Identifying a crystal of suitable electron affinity among films that contain niobium

The task is to identify which of 11 films that contain niobium reaches an electron affinity of 5.0 eV within 0.1 eV. Calculations with PBEsol in the unnamed code treat one candidate at a time. The band gap of the candidates, as obtained in earlier calculations, is summarised in the following table.

```
candidate         crystal structure    film  band gap (eV)
NaNbO3(11-20)                   R3c   8.2 Å          2.855
NbAlO4(100)                    P2_1   9.7 Å          2.537
Nb2Te3(010)                    C2/m   3.6 Å          0.156
NbVO5(010)                       Cm   9.2 Å          1.661
TaNbO5(010)                  P2_1/m   3.8 Å          2.777
Nb2Cu3O8(010)                   P-1   4.8 Å          0.324
Cs2NbCuSe4(100)                Fddd   5.7 Å          0.236
Ba2YNbO6(110)                 Fm-3m  11.9 Å          2.648
Li2NbBiO6(11-20)                R-3   7.8 Å          1.105
GdNbO4(001)                  I4_1/a   5.5 Å          3.068
LaNbO4(101)                  I4_1/a  14.6 Å          4.041
```

For films that contain niobium, earlier results indicate that the band gap and the electron affinity mostly move in opposite directions: a larger band gap tends to accompany a smaller value of electron affinity. The choice of candidates follows this.

1. For GdNbO4(001), the first candidate, the calculation gives 4.0 eV.
2. Because the result is too low, Ba2YNbO6(110) is calculated next. Its band gap of 2.648 eV is smaller, and it yields 2.6 eV.
3. The result for Ba2YNbO6(110) moved away from the target, against the rule of thumb, so the band gap does not account for everything. The search continues. To raise the value, the next candidate is Nb2Cu3O8(010), with a smaller band gap of 0.324 eV. Its result is 7.4 eV.
4. A straight line through the last two results places the target at a band gap of about 1.486 eV. Of the remaining candidates, NbVO5(010) comes closest with 1.661 eV, and it gives 5.0 eV.

This crystal matches the target 5.0 eV, so the search stops here after four runs.